We search 11 sheets that contain selenium for a minimum direct gap of 0.53 eV, within 0.04 eV, calculating one candidate after another with PBE+D3(BJ) in VASP.

Here is the mean nearest-neighbour distance of each candidate, as found in earlier calculations.

```
candidate                        form  mean nearest-neighbour distance (Å)
ZrTeSe                       3 layers                                 2.75
SbAsTe2Se                    2 layers                                 2.88
Hf2SnSe3S3               single layer                                 2.59
In2Sb2Te3Se3             single layer                                 2.82
YInSe2S                      2 layers                                 2.70
SnSeS          turned 180°, S over Se                                 2.64
GeSn3Se7S                    2 layers                                 2.63
Pt2Sn2SeS7               single layer                                 2.46
Sc2CdSe4                 single layer                                 2.56
Sb2Se3        turned 180°, Se over Se                                 2.83
HfSe2            parallel, Se over Hf                                 2.67
```

Earlier results for sheets that contain selenium show that those with a larger mean nearest-neighbour distance mostly have a smaller minimum direct gap. We use this to choose the next candidate.

First up is YInSe2S, which gives 1.32 eV. Too high. We move to a larger mean nearest-neighbour distance and take Sb2Se3, with 2.83 Å, which gives 0.54 eV. That is close enough to 0.53 eV. This crystal is the answer, and the search took two runs.